The thickness of a film with (100) faces required for the surface energy of VO2 (rutile) to reach 0.707 J/m², within a tolerance of 0.002 J/m², is located by a series of PBEsol runs in VASP. Runs could be performed at 4.6, 6.8, 9.1 and 11.4 Å only.

An initial run at 11.4 Å yields 0.703 J/m². The value from the first run at an extreme setting was found to be too low, which left settings on one side only. 6.8 Å was taken next and gave 0.781 J/m². With the target enclosed by the results at 6.8 Å and 11.4 Å, the next calculation is made at 9.1 Å, between the two, and gives 0.708 J/m². The result falls within the tolerance, and the search was terminated at this point.